Data for crystals of two elements: locating a given maximum zone-centre phonon frequency without LO shift

Among 16 crystals of two elements, one with a maximum zone-centre phonon frequency without LO shift of 712.79 cm⁻¹ is wanted, to within 80.00 cm⁻¹. The maximum zone-centre phonon frequency without LO shift is obtained for each candidate in turn with PET-OMAD-S+D3(BJ), using UPET. The mean atomic mass of each candidate is already known and is listed below.

| candidate | mean atomic mass (u) |
|---|---|
| SnSe2 (rutile) | 92.2 |
| SbO2 (C2/c) | 51.3 |
| GaAs (zinc blende) | 72.3 |
| Bi2S3 (R-3m) | 102.8 |
| ScN (P6_3/mmc) | 29.5 |
| GaAs (wurtzite) | 72.3 |
| SnO2 (I4_1/amd) | 50.2 |
| N2O (Pnma) | 14.7 |
| WSe2 (P6_3/mmc) | 113.9 |
| V2O5 (P2_1/m) | 26.0 |
| CdSe (wurtzite) | 95.7 |
| WS2 (R3m) | 82.7 |
| InN (zinc blende) | 64.4 |
| SiO2 (P3_221) | 20.0 |
| BaO (P6_3/mmc) | 76.7 |
| CO2 (R-3c) | 14.7 |

Earlier results for crystals of two elements show that those with a higher mean atomic mass mostly have a lower maximum zone-centre phonon frequency without LO shift. This trend, which holds for crystals of two elements, guides the choice of candidates.

The search starts with V2O5, which gives 1077.53 cm⁻¹.

Too high, so the search moves to a higher mean atomic mass. SnO2, at 50.2 u, yields 733.24 cm⁻¹.

This is the crystal sought, as its value is close enough to 712.79 cm⁻¹.